Exercise: search 10 crystals that contain vanadium for a degree of spin polarisation near the Fermi level of 74 %. The tolerance is 2 %. We calculate one candidate at a time with r2SCAN+D3(BJ) in VASP 6.6.1.

The table below gives the known mean atomic mass of every candidate.

| candidate | mean atomic mass (u) |
|---|---|
| VP2S6 (R3) | 34 |
| VSnSe4 (P2/m) | 81 |
| VTe2 (P6_3/mmc) | 102 |
| VPtTe4 (P2/m) | 126 |
| VPt2Te3Se3 (P3m1) | 118 |
| VSe2 (CdI2 type) | 70 |
| VSnSe2S2 (Pm) | 65 |
| VS2 (P6_3/mmc) | 38 |
| VReTe2S2 (P-6m2) | 93 |
| VPtTe2S2 (P2/m) | 94 |

Earlier results give us a guide for crystals that contain vanadium. In them, the mean atomic mass and the degree of spin polarisation near the Fermi level mostly move in opposite directions. So a higher mean atomic mass points to a lower degree of spin polarisation near the Fermi level.

We start with VReTe2S2. The calculation gives 16 %. This is too low. So we choose a crystal with a lower mean atomic mass: VS2, with 38 u. It gives 55 %. The last result lies below the target. We pick VP2S6, since its mean atomic mass of 34 u is lower. Its result is 100 %. Consider the range that the search rule and the earlier results allow. The wanted mean atomic mass lies between 34 u and 38 u. We check the untried candidates against this range. None of them falls inside it. The best result remains 55 %, obtained for VS2.